A series of MACE-MPA-0 calculations with MACE 0.3.16 was used to identify the share of Se replaced by S at which the lattice parameter a of SnTeSe (single layer) comes to 3.9322 Å, within 0.0050 Å. Calculations are available only at the following settings: 0, 25, 50, 75 and 100 %.

The first setting, 0 %, gives a value of 3.9995 Å. A value above the target at the limiting setting restricted the search to the settings on the opposite side. Accordingly, 25 % was chosen for the second run, and it gave 3.9809 Å.

The straight line through the last two points meets the target at roughly 90 %. We therefore ran 100 %, the nearest available setting, and obtained 3.9191 Å. A straight line through the last two runs reaches the target at about 84 %. The nearest available setting, 75 %, gives 3.9416 Å. Neither 75 % nor 100 %, although adjacent and bracketing the target of 3.9322 Å, yields a result within the tolerance. The closest is obtained with 75 %, at 3.9416 Å. A linear estimate between the two results gives about 85 % for the point at which the target would be met.

The following table gathers the runs described above, arranged in the order in which they were made.

| share replaced (%) | a (Å) |
|---|---|
| 0 | 3.9995 |
| 25 | 3.9809 |
| 100 | 3.9191 |
| 75 | 3.9416 |